For TiNbO4 (Cmmm), the question was at which biaxial strain in the (100) plane its density would equal 5.355 g/cm³, within 0.010 g/cm³. It was answered with PBEsol calculations run in CP2K. The settings open to the runs were limited to -3, -2, -1 and 0 %.

At 0 %, the first result was 5.095 g/cm³. The value so far was too low. Since stretching a crystal usually lowers its density, the next run used -1 %, which gave 5.180 g/cm³. From the last two runs, a linear estimate placed the target near -3.1 %. The closest setting that could be used was -3 %, where the value was 5.356 g/cm³. Since this lay within the tolerance, the search was complete.